Here we search for the thickness of a film with (10-10) faces that gives Ti2AlC (P6_3/mmc) a work function of 3.72 eV, to within 0.01 eV. The calculations are done with PBE, using GPAW 26.7.0. Before we look for an answer, keep in mind that calculations can only be run at a fixed set of settings, namely 5.3, 8, 10.6 and 13.3 Å.

As a starting point we choose 13.3 Å, and the calculation gives 3.70 eV.

With 10.6 Å, the next run gives 3.72 eV. We chose this setting because the first run, made at one end of the range, gave a value that was too low, which leaves only the settings on one side. This is within the tolerance, so we stop. In total the search needed two runs.